## Which pressure gives ZrPtS4 (P2/c) the band gap we want?

At which pressure does the band gap of ZrPtS4 (P2/c) reach 0.47 eV, within 0.02 eV? We answer this with PBE+D3(BJ) calculations in the unnamed code. The available runs cover 0, 1, 2 and 4 GPa, and no other settings.

Our first run is at 0 GPa. The result is 0.88 eV. With 2 GPa, the next run gives 0.66 eV. This is the only direction left, because the first run used the last setting at one end of the range and its value was too high.

The linear estimate from the last two runs is about 3.7 GPa. Of the available settings, 4 GPa is nearest. It gives 0.46 eV. The run at 4 GPa gives 0.46 eV and so meets the target. We needed three runs to get here.